This search looks for the biaxial strain in the (100) plane that brings the mean nearest-neighbour distance of ThNi2P2 (P4/nmm) to 2.427 Å within 0.001 Å, using the unnamed code with PBEsol. The set of settings that can be run is fixed to 0, +0.75, +1.5 and +2.25 %.

Our first setting is 0 %, which gives 2.436 Å. With the first run at the end of the range already too high, every remaining candidate lies on one side. The workflow picks +1.5 % and obtains 2.430 Å. Going by a straight line through the two latest results, the target should be at roughly +2.25 %. So we take +2.25 %, the nearest available, and obtain 2.427 Å. That is close enough to 2.427 Å, and the search ends after three runs.